# Search over biaxial strain in the (0001) plane for a target density in GaInSbAs (R3m)

At which biaxial strain in the (0001) plane does the density of GaInSbAs (R3m) come to 5.17 g/cm³, within 0.01 g/cm³? We answer this with PBE runs in the unnamed code. We can run the calculations only at 0, +1.2, +2.4 and +3.6 %.

Starting point 0 %. Result: 5.26 g/cm³. So far the value is too high, and stretching a crystal usually lowers its density. This points to +2.4 % as the next setting. It gives 5.08 g/cm³. We fit a straight line to the last two runs, which hits the target near +1.2 %. The run at +1.2 %, closest to that, gives 5.17 g/cm³. That lies close enough to 5.17 g/cm³, and the search ends after three runs.

The following table collects the runs above in chronological order.

```
strain (%),density (g/cm³)
0,5.26
2.4,5.08
1.2,5.17
```